## Matching a target minimum direct gap among crystals of space group P3m1

Candidates from a set of 11 crystals of space group P3m1 are calculated one at a time with HSE03 in the unnamed plane-wave code, until one shows a minimum direct gap of 0.62 eV within 0.04 eV. We use crystal structures that were previously relaxed with rVV10. The table below lists the mean atomic mass of each candidate, which is known beforehand.

<table>
<tr><th>candidate</th><th>mean atomic mass (u)</th></tr>
<tr><td>Mo2Te3Se</td><td>109</td></tr>
<tr><td>GeBi3SbS7</td><td>87</td></tr>
<tr><td>Sc3GeSbS7</td><td>46</td></tr>
<tr><td>YGe2SbTe5</td><td>110</td></tr>
<tr><td>HfSnSe2S2</td><td>87</td></tr>
<tr><td>Ge2BiSbTe5</td><td>124</td></tr>
<tr><td>ScGe2SbTe5</td><td>106</td></tr>
<tr><td>InGe2SbTe5</td><td>113</td></tr>
<tr><td>GeSnSe2S2</td><td>69</td></tr>
<tr><td>In3GeSbS7</td><td>64</td></tr>
<tr><td>W2Te3Se</td><td>138</td></tr>
</table>

We rely on earlier results for crystals of space group P3m1, in which a higher mean atomic mass mostly accompanies a smaller minimum direct gap, to select among the candidates.

The search begins with GeBi3SbS7, which yields 0.91 eV.

This is too high, so we turn to a crystal with a higher mean atomic mass: ScGe2SbTe5, with 106 u, gives 0.60 eV.

This crystal therefore matches the target of 0.62 eV, and the search stops after two runs.